Here is the search for a refractive index at 589 nm with excitons of 2.031, within 0.030, among 10 crystals that contain oxygen. The refractive index at 589 nm with excitons was calculated for one candidate at a time, with HSE06+BSE in VASP 6.6.1. The structures had already been relaxed with HSE06 before any of these calculations.

The table below lists each candidate together with its mean atomic mass, known beforehand.

| candidate | structure | mean atomic mass (u) |
|---|---|---|
| HfSiO4 | F-43m | 45.1 |
| BaHf2PbO6 | Imm2 | 79.8 |
| Ta2O5 | Pbam | 63.1 |
| SiO2 | P6_322 | 20.0 |
| SiO2 | I4_1/amd | 20.0 |
| ZrSnO4 | I-4m2 | 45.7 |
| NbAlO4 | C2/m | 30.6 |
| Ba2ZrTiO6 | P4mm | 51.0 |
| MgTiO3 | R-3 | 24.0 |
| Na2CO3 | P6_3/mcm | 17.7 |

Within crystals that contain oxygen, earlier results point to a higher refractive index at 589 nm with excitons for those with a higher mean atomic mass in most cases, so I used that as a guide.

The search began with SiO2 (P6_322), giving 1.481.

That is too low, so the next candidate had a higher mean atomic mass: Ta2O5, at 63.1 u. It gave 2.030.

This crystal fits the target, so no further candidates needed checking.